This section determines the pressure for which AlGaIn2O6 (R3) has a volume per atom of 10.63 Å³, with a tolerance of 0.03 Å³. The calculations were done with the unnamed code at the PBE level. Permitted settings for the runs: 0, 2.5, 5, 7.5 and 10 GPa.

The first run, at 7.5 GPa, gives 10.55 Å³.

Given that the present value is too low and that pressure lowers the volume per atom, the appropriate next setting is 2.5 GPa. It gives 10.85 Å³.

The linear estimate is 6.2 GPa. The next run is therefore at 5 GPa, and it gives 10.69 Å³.

The search ends without a match. Between the adjacent settings 5 GPa and 7.5 GPa the result crosses the target of 10.63 Å³, yet both results lie outside the tolerance. Best result: 10.69 Å³, at 5 GPa. Estimated setting for 10.63 Å³ by linear interpolation: about 6.1 GPa.